# Strain along [010] under uniaxial stress as a route to a target density in SiGe2SnO8 (Pm)

Calculations with PBEsol in VASP are used to find at which strain along [010] under uniaxial stress the density of SiGe2SnO8 (Pm) comes to 6.09 g/cm³, within 0.01 g/cm³. Runs could be performed at -4.5, -3, -1.5 and 0 % and at no other settings.

At −3 %, the first run yields 6.06 g/cm³. Here the value was too low, and stretching a crystal usually lowers its density. The next setting chosen on that basis was −4.5 %, giving 6.09 g/cm³. The result falls within the tolerance, which concluded the search.